The target is an effective hole mass of 0.269 mₑ for Ga2TeSe (P-6m2), with a tolerance of 0.007 mₑ. The share of Ga replaced by Al is varied, and each setting is calculated with LDA in GPAW. Only the values 25, 50, 75 and 100 % can be sampled in the calculations.

A first run at 100 % yields 0.295 mₑ.

Run one used the outermost setting, and the value came out too high. The remaining settings are all on one side. The search moved to 50 %. This run gave 0.195 mₑ.

Since the target falls between the values at 50 % and 100 %, the next run is at 75 %. It gives 0.267 mₑ.

This value is close enough to the target. The search is complete after three runs.